The task: among 8 crystals that contain lanthanum, find one with an elastic constant C33 of 321.3 GPa, within 9.0 GPa. Each candidate takes a MACE-MPA-0 calculation in MACE 0.3.16, run one after another. From earlier calculations we already know the mean nearest-neighbour distance for each candidate:

| candidate | structure | mean nearest-neighbour distance (Å) |
|---|---|---|
| LaYBe3As4 | P-6m2 | 2.3714 |
| LaAl2BiO6 | P4/mmm | 2.0614 |
| LaCrSi | P4/nmm | 2.6985 |
| Sr2LaIrO6 | R-3 | 2.1413 |
| La3Al2RuO9 | P4/mmm | 2.0647 |
| LaYSb2 | R-3m | 3.1670 |
| LaCeBr6 | P-6 | 3.0673 |
| La3Al2CoO9 | P4/mmm | 2.0694 |

In earlier results for crystals that contain lanthanum, the elastic constant C33 mostly falls as the mean nearest-neighbour distance rises, so a larger mean nearest-neighbour distance points to a lower elastic constant C33. This guides our choice.

Candidate one is LaCeBr6, and its elastic constant C33 is 52.9 GPa.

That is too low, so the next crystal should have a smaller mean nearest-neighbour distance: LaAl2BiO6, with 2.0614 Å. It gives 316.4 GPa.

That is close enough to the target of 321.3 GPa, so this crystal is the answer.